# Change in volume per atom of Pt2Si (P6_3/mmc) as a function of pressure

The question here is at which pressure the change in volume per atom of Pt2Si (P6_3/mmc) reaches -6.72 %, within 0.40 %. We answer it with calculations using r2SCAN+rVV10 in VASP. Calculations are available only at the following settings: 4, 8, 12 and 16 GPa.

The first run, at 12 GPa, gives -5.74 %. The result is above the target. A single run does not tell us the direction, so a second one follows at 4 GPa, giving -2.13 %. From a linear estimate based on the last two runs, the target should lie at about 14.2 GPa. Running at 16 GPa, the closest available setting, gives -7.51 %. The search ends without a match. Between 12 GPa and 16 GPa the result crosses -6.72 %, yet both miss the tolerance. 16 GPa comes closest, giving -7.51 %. By linear interpolation, the target would be reached near 14.2 GPa.

The runs described so far are summarised below, in the order in which they were made.

```
pressure (GPa)  change in volume (%)
12                             -5.74
4                              -2.13
16                             -7.51
```